The exercise asked at which biaxial strain in the (001) plane the density of CsRbICl (P4mm) reached 3.473 g/cm³, within 0.003 g/cm³. Calculations with PBEsol in VASP 6.6.1 were used to answer it. The available settings were -3.6, -2.4, -1.2 and 0 %, and no calculations were made between or beyond them.

At 0 %, the first calculation gave 3.376 g/cm³. Given a value that was too low, and given that stretching a crystal usually lowers its density, the search moved to −2.4 %. The calculation returned 3.466 g/cm³. Moving the right way but not far enough, we took a further step to −3.6 %. It gave 3.473 g/cm³. This was within the tolerance of the target, and the search ended after three runs.